Steering MgF2 (P4_2/mnm) towards a target static permittivity through the share of Mg replaced by Zn

The question is simple: for which share of Mg replaced by Zn does the static permittivity of MgF2 (P4_2/mnm) come to 7.38, within a margin of 0.10? Calculations with PBEsol in the unnamed plane-wave code supply the answer. Any answer has to come from a short list, since runs are available at 0, 25, 50, 75 and 100 % and nowhere in between.

The opening run is made at 50 % and returns 6.73. So far the value is too low, and with a single run there is no telling which direction helps. At 25 %, the second run gives 6.03. On a straight line through the last two points, the target falls at about 73 %. The closest setting we can use is 75 %, and it yields 7.39. That lies within the tolerance, and no further runs are needed.

The table below lists every calculation described above, in the order in which it was carried out.

```
share replaced (%)  static relative permittivity
50                                          6.73
25                                          6.03
75                                          7.39
```